Let us find the isotropic strain at which HfN (rock salt) reaches a shortest interatomic distance of 2.279 Å, to within 0.007 Å. We try settings one at a time, calculating each with the unnamed plane-wave code at the PBE level. Only the settings -3.79, 0, +1.35 and +2.68 % are open to us, so we work with these.

At +2.68 %, the first calculation gives 2.335 Å.

The current value is too high, and stretching the lattice lengthens the bonds. Both together point to +1.35 % as the next setting. Running it gives 2.305 Å.

Using a linear estimate through the last two points gives about +0.2 %. The nearest setting is 0 %, and there the value is 2.274 Å.

This is within the tolerance, so the search ends here.